## Finding a target minimum direct gap among crystals of space group R3m

The goal is to find, among 12 crystals of space group R3m, one with a minimum direct gap of 1.508 eV ± 0.100 eV. Each candidate is calculated with revPBE in Quantum ESPRESSO 7.5. Before these calculations, all structures had been relaxed with PBE. The candidates and their known mean atomic masses are listed here.

| candidate | mean atomic mass (u) |
|---|---|
| Si4SnC5 | 29.11 |
| HgPbS2 | 117.98 |
| LaScSb2O6 | 52.34 |
| AlBSbAs | 58.62 |
| SnPbTeS | 121.39 |
| YSc3AlN5 | 32.08 |
| CsGeBr3 | 89.05 |
| MgAl2O4 | 20.32 |
| LuSc3AlN5 | 40.69 |
| Al2O3 | 20.39 |
| InGaZnO4 | 44.85 |
| Y2ZnO4 | 43.88 |

Previous results for crystals of space group R3m show mean atomic mass and minimum direct gap moving in opposite directions in most cases, with a higher mean atomic mass usually paired with a smaller minimum direct gap. This guides the selection.

The search begins with Al2O3, whose minimum direct gap is 4.131 eV.

Above the target, so the search turns to a higher mean atomic mass. CsGeBr3, at 89.05 u, yields 1.533 eV.

With this result, the sought crystal is found and the search is complete.